The question: which of 15 crystals that contain bismuth has a band gap of 0.50 eV, within 0.09 eV? The band gap is calculated with PBEsol in FLEUR, one candidate at a time. The geometries come from an earlier relaxation with HSE06. Each candidate's mean atomic mass is known in advance, as follows:

| candidate | structure | mean atomic mass (u) |
|---|---|---|
| Bi2SeO2 | I4/mmm | 106 |
| Bi4TeSO4 | Cmmm | 106 |
| YBiSeO2 | Cmcm | 82 |
| GaWBiO6 | P312 | 62 |
| Bi2TeO2 | I4/mmm | 116 |
| BaCa2PbBiSbS | I4mm | 112 |
| Ca8Bi3SbO2 | Amm2 | 79 |
| GaBiTeO6 | P312 | 56 |
| SrBiAsO6 | P312 | 52 |
| Ca4Bi2O | I4/mmm | 85 |
| Ba2BiSbO6 | R-3 | 70 |
| Li9BiSb2 | Immm | 43 |
| Ba2Ca2BiSbS | I4mm | 103 |
| Ca8Bi3AsO2 | Amm2 | 75 |
| Ba2TaBiO6 | C2/m | 76 |

We know something from earlier results. In crystals that contain bismuth, the band gap is mostly smaller when the mean atomic mass is higher. The search uses this. Starting with YBiSeO2, we obtain 1.41 eV. Too high. The next choice is Bi2SeO2, whose mean atomic mass is higher, at 106 u. Its result is 0.40 eV. The linear estimate from the last two results is a mean atomic mass of about 104 u. Among the remaining candidates, Ba2Ca2BiSbS is nearest, with 103 u. The result is 0.51 eV. The target was 0.50 eV. This crystal meets it, so the search stops here.